Data on Ti3Nb2V2N7 (R3m): biaxial strain in the (0001) plane and the resulting volume per atom

At which biaxial strain in the (0001) plane does the volume per atom of Ti3Nb2V2N7 (R3m) come to 9.628 Å³, within 0.010 Å³? Calculations with PBEsol in VASP are used to answer this. Calculations are available only at the following settings: 0, +0.75, +1.5 and +2.25 %.

At 0 %, the first run yields 9.407 Å³. It is known that stretching a crystal usually gives it more volume. With the current value too low, the next run therefore uses +1.5 % and returns 9.553 Å³. A linear estimate based on the last two runs gives about +2.27 %. Taking the nearest available setting, +2.25 %, the result is 9.626 Å³. This is within the tolerance, and the search ends after three runs.